Question: what biaxial strain in the (001) plane gives K2Se (antifluorite) a mean nearest-neighbour distance of 3.346 Å, within 0.003 Å? Runs at several settings with r2SCAN in VASP answer it. Only the following settings can be run: 0, +1.2, +2.4 and +3.6 %.

Run 1 is at +3.6 %. It gives 3.381 Å.
Current value: too high. Because stretching a crystal usually moves its atoms apart, the search moves toward +2.4 %. Result: 3.363 Å.
The linear estimate from the last two runs is about +1.3 %. The nearest setting that can be used is +1.2 %. It gives 3.345 Å.
With this, the target 3.346 Å is met within the tolerance. The search is complete.